Goal: the biaxial strain in the (001) plane at which the maximum zone-centre phonon frequency without LO shift of PdTe (rock salt) reaches 140.2 cm⁻¹, within 0.5 cm⁻¹. Calculations with optB88-vdW in CP2K answer this. Runs are possible only at 0, +0.5, +1 and +1.5 %.

Run 1 at +0.5 % gives 136.4 cm⁻¹.

This falls short of the target. To learn the direction, we run at +1.5 % and get 141.6 cm⁻¹.

A straight line through the last two results meets the target at about +1.23 %, so we run at the nearest available setting, +1 %, and get 139.1 cm⁻¹.

The search ends without a match. Between the neighbouring settings +1 % and +1.5 % the result crosses 140.2 cm⁻¹, but neither falls within tolerance. +1 % comes closest, with 139.1 cm⁻¹, and a straight line between the two gives about +1.22 %.